Locating a chosen Debye temperature within crystals that contain antimony

The aim of this search is a Debye temperature of 278.8 K within 10.0 K among 14 crystals that contain antimony. The Debye temperature of each candidate was calculated individually with MACE-MPA-0 in MACE 0.3.16.

The table below gives the known mean atomic mass for every candidate.

| candidate | structure | mean atomic mass (u) |
|---|---|---|
| Al2In6SbAs7 | Amm2 | 86.8 |
| LiSbSe2 | Pmmn | 71.7 |
| Al4Sb2AsP | Pm | 57.2 |
| AlGa2InSb4 | Pm | 96.0 |
| Bi2Sb2Te3Se3 | Pm | 128.1 |
| In2SbP | P-4m2 | 95.6 |
| Ga3SbP2 | Imm2 | 65.5 |
| Sr6Li2SbAsO12 | R-3 | 42.2 |
| KSbO2 | R-3m | 48.2 |
| Al8SbP7 | R3m | 34.7 |
| Li2BiSbS4 | P4/mmm | 59.1 |
| Al4Sb2AsP | R3m | 57.2 |
| SnPbBiSbCl2O4 | Amm2 | 79.2 |
| AlGa2SbAs2 | I-4m2 | 73.0 |

I picked the next candidate using a trend seen in earlier results for crystals that contain antimony, where those with a higher mean atomic mass mostly have a lower Debye temperature.

The first candidate is SnPbBiSbCl2O4, whose Debye temperature comes out as 187.3 K.

Because this is too low, I picked Al4Sb2AsP (Pm) next, with a lower mean atomic mass (57.2 u). The calculation yields 323.1 K.

A linear estimate from the last two points gives a mean atomic mass of about 64.4 u, so I chose Ga3SbP2, whose mean atomic mass of 65.5 u is the nearest among the remaining candidates. This gives 329.5 K.

The result for Ga3SbP2 moved away from the target, contrary to the rule of thumb, so the mean atomic mass is clearly not the only factor. I continued the search from here. Since the result exceeds the target, the next candidate has a higher mean atomic mass. I took AlGa2SbAs2 (73.0 u) and obtained 279.1 K.

This crystal is therefore the one I was looking for.